Here the pressure serves as the setting to be tuned. The goal is a volume per atom of 24.2 Å³ for CdS (zinc blende), within 0.1 Å³, as calculated with r2SCAN+D3(BJ) in GPAW. Each calculation must use one of the settings 0, 2, 4, 6 and 8 GPa. Settings outside this list are not available.

The initial setting is 0 GPa. It gives 25.0 Å³. The last result was too high. The correction follows from the fact that pressure lowers the volume per atom. The next run was made at 2 GPa. This gave 24.2 Å³. This value is within the tolerance. The search ends after two runs.